### Finding the biaxial strain in the (110) plane that gives NiCu3Ru (I4mm) a chosen mean nearest-neighbour distance

We look for the biaxial strain in the (110) plane that brings the mean nearest-neighbour distance of NiCu3Ru (I4mm) to 2.446 Å, within 0.002 Å, using PBEsol calculations in VASP. The accessible settings are limited to -2.4, -1.6, -0.8 and 0 %.

The search starts at 0 %, which gives 2.493 Å. -0.8 % is chosen next, because the value is too high and stretching a crystal usually moves its atoms apart. It gives 2.479 Å. Drawing a straight line through the last two results puts the target near -2.69 %. The run at -2.4 %, the nearest setting, gives 2.447 Å. That is within the tolerance. The search stops here, after three runs.